# Matching a required band gap within a set of crystals of space group P1

Calculations with PBE in VASP were run one candidate at a time to find which of 13 crystals of space group P1 gives a band gap of 1.65 eV within 0.10 eV.

Values of mean nearest-neighbour distance for all candidates, taken from previous calculations, were as follows.

| candidate | mean nearest-neighbour distance (Å) |
|---|---|
| Si2Ge3SnN8 | 1.80 |
| Si2GeSn3Se12 | 2.41 |
| Ga2In2SbN3 | 2.11 |
| ZrZn4SiGeSnN8 | 1.91 |
| Zn3CdHg2S6 | 2.41 |
| Mg5ZnHg2Se4S4 | 2.49 |
| YScNb2O8 | 2.01 |
| GaInP6O18 | 1.56 |
| Zn3Cd2HgS6 | 2.41 |
| In4Sb2AsP | 2.68 |
| Sr4Hf4Pb4BiAs | 2.94 |
| Al5Ga3Sb7As | 2.63 |
| LiCuAgTeS3I | 2.43 |

For crystals of space group P1, earlier results indicated that the band gap was mostly smaller where the mean nearest-neighbour distance was larger. The search made use of this. The initial candidate, Si2GeSn3Se12, yielded a band gap of 0.98 eV. With the result too low, the search moved to a smaller mean nearest-neighbour distance: Ga2In2SbN3 (2.11 Å), which gave 0.00 eV. Against expectation from the mean nearest-neighbour distance, the result for Ga2In2SbN3 moved away from the target. The search was continued. To bring the value up, a smaller mean nearest-neighbour distance was needed. GaInP6O18, at 1.56 Å, was calculated and returned 4.55 eV. A linear estimate from the last two results placed the target near a mean nearest-neighbour distance of 1.91 Å. The closest remaining candidate, ZrZn4SiGeSnN8 at 1.91 Å, returned 1.64 eV. This crystal matched the requirement, and the search ended after four runs.